**Finding the share of Hf replaced by Ti that gives Hf (fcc) a desired volume per atom**

Suppose we need the volume per atom of Hf (fcc) to be 20.399 Å³, within 0.200 Å³. Calculations with PBEsol in VASP tell us which share of Hf replaced by Ti achieves this. Calculations are available only at the following settings: 0, 25, 50, 75 and 100 %.

At 50 %, the first run gives 19.042 Å³. Being below the target, this result calls for a second run to find the trend. At 25 % we obtain 20.260 Å³. The result at 25 %, 20.260 Å³, is close enough to 20.399 Å³, so we stop here after two runs.